The aim is to find the pressure at which the minimum direct gap of LuYSi2O7 (C2) reaches 6.61 eV, within 0.01 eV. Calculations with HSE06 in VASP are used to answer this. Before these calculations, the structures were relaxed with a different method, PBEsol. The choice is limited to 0, 1.5, 3, 4.5 and 6 GPa, because runs were possible only at these settings.

The search begins at 6 GPa, and the result there is 6.72 eV. With the first run at the limit of the range and its value too high, only the settings on the far side were left to try. 3 GPa came next and gave 6.67 eV. The last two runs give a linear estimate of about -0.6 GPa. The nearest setting to this is 0 GPa, where the result is 6.61 eV. The difference from the target is within the tolerance, and the search was complete after three runs.